Here, 13 crystals of two elements are candidates, and the task is to find one whose bulk modulus is 90 GPa, within 7 GPa. Bulk modulus is calculated for each in turn with PBEsol in VASP 6.6.1. From earlier calculations, the volume per atom is known for every candidate:

<table>
<tr><th>candidate</th><th>volume per atom (Å³)</th></tr>
<tr><td>AlP (Pa-3)</td><td>18.64</td></tr>
<tr><td>LaPt (Cmcm)</td><td>24.31</td></tr>
<tr><td>ThRh3 (Cu3Au type)</td><td>16.86</td></tr>
<tr><td>ZrPd2 (I4/mmm)</td><td>16.75</td></tr>
<tr><td>ThS (rock salt)</td><td>22.62</td></tr>
<tr><td>Rb2Se (antifluorite)</td><td>41.96</td></tr>
<tr><td>TaNi3 (I4/mmm)</td><td>11.90</td></tr>
<tr><td>Al2Cu (P-3m1)</td><td>14.37</td></tr>
<tr><td>LaP (rock salt)</td><td>26.68</td></tr>
<tr><td>AlAg (WC type)</td><td>16.17</td></tr>
<tr><td>PdIr (Pmmm)</td><td>14.25</td></tr>
<tr><td>IrF3 (R-3c)</td><td>12.12</td></tr>
<tr><td>ScRu (CsCl type)</td><td>15.91</td></tr>
</table>

The choice is guided by earlier results for crystals of two elements: those with a larger volume per atom mostly have a lower bulk modulus.

For the first candidate, PdIr, the result is 285 GPa.

Since the result is too high, Rb2Se is chosen for its larger volume per atom (41.96 Å³). It gives 15 GPa.

Since the result is too low, LaP is chosen for its smaller volume per atom (26.68 Å³). It gives 78 GPa.

Using a straight line through the last two results, the target volume per atom is about 23.77 Å³. Among the remaining candidates LaPt is closest, at 24.31 Å³, and yields 95 GPa.

That value lies within the tolerance, and the search among crystals ends here after four runs.